# Searching among crystals that contain magnesium for a target effective electron mass

Here we search 11 crystals that contain magnesium for an effective electron mass of 0.43 mₑ within 0.03 mₑ. We run LDA calculations in GPAW 26.7.0, one candidate after the other. Earlier calculations provide the minimum direct gap for all candidates, listed here.

| candidate | structure | minimum direct gap (eV) |
|---|---|---|
| CsRbMgSe2 | P-4m2 | 1.7 |
| MgAl2C2 | P-3m1 | 3.0 |
| Mg3PbSe4 | P-43m | 1.7 |
| MgZn2Te3 | Imm2 | 1.6 |
| MgBeHgS3 | P3m1 | 1.3 |
| CsMgAgSe2 | P-4m2 | 0.5 |
| NaMgSb | P4/nmm | 1.1 |
| MgPbSe2 | P3m1 | 1.3 |
| Na2MgZnAs2 | P-4m2 | 0.6 |
| Mg3Cd4HgSe8 | Pm | 0.7 |
| Mg2TiGeO6 | R3 | 3.4 |

We can use what is known about crystals that contain magnesium. In earlier results, those with a larger minimum direct gap mostly had a larger effective electron mass, and we choose the next candidate accordingly. The search starts at Mg3Cd4HgSe8, and the effective electron mass we obtain is 0.09 mₑ. Since we are below the target, we move to a larger minimum direct gap. The candidate is CsRbMgSe2 (1.7 eV), and it gives 0.33 mₑ. We fell short, so next comes MgAl2C2, whose minimum direct gap of 3.0 eV is larger. Its result is 0.37 mₑ. That is too low, so we turn to a crystal with a larger minimum direct gap: Mg2TiGeO6, with 3.4 eV. It gives 1.36 mₑ. After four runs, the search ends without a match. The results so far, together with the rule that guided the search, place the wanted crystal at a minimum direct gap between 3.0 eV and 3.4 eV, but none of the untried candidates falls in that range. The closest result was that of MgAl2C2, at 0.37 mₑ.